Exercise: at which thickness of a film with (0001) faces does the electron affinity of MgSnO3 (R-3) reach 2.553 eV, within 0.030 eV? Calculations with LDA in CP2K 2026.2 answer this. Runs are possible only at 4.7, 9.4, 14.1 and 18.8 Å.

The first run, at 14.1 Å, gives 3.160 eV.
This is too high, and one run cannot show which way to go, so a second run is made at 18.8 Å. It gives 3.217 eV.
Wrong direction. Going to 4.7 Å, on the other side, gives 2.562 eV.
This matches 2.553 eV within the tolerance, which ends the search.

The complete sequence of runs is given in the table that follows.

| thickness (Å) | electron affinity (eV) |
|---|---|
| 14.1 | 3.160 |
| 18.8 | 3.217 |
| 4.7 | 2.562 |